# Finding a crystal with a set volume per atom among crystals of three elements

Among 8 crystals of three elements, we looked for a volume per atom of 10.9 Å³ to within 0.4 Å³, calculating one candidate at a time with rVV10 in the unnamed code. For each candidate, the mean atomic mass was known beforehand:

| candidate | structure | mean atomic mass (u) |
|---|---|---|
| Ti3NbO8 | P2/m | 30.4 |
| Bi4Te3S3 | C2/m | 131.5 |
| AsPTe3 | C2/m | 97.7 |
| Nb3SnS8 | P-3m1 | 54.5 |
| Ga4TeSe3 | Pm | 80.4 |
| AlB3As4 | C2/m | 44.9 |
| PtWTe4 | P2/m | 148.2 |
| Mo4Te7Se | P3m1 | 113.0 |

For crystals of three elements, earlier results indicated that the volume per atom is mostly larger where the mean atomic mass is higher. The choice was guided by this.

A first calculation for AlB3As4 gave 18.9 Å³. The value was above the target. We moved to a lower mean atomic mass and took Ti3NbO8 (30.4 u), which gave 11.1 Å³. That matched the target of 10.9 Å³, and no further crystals were checked.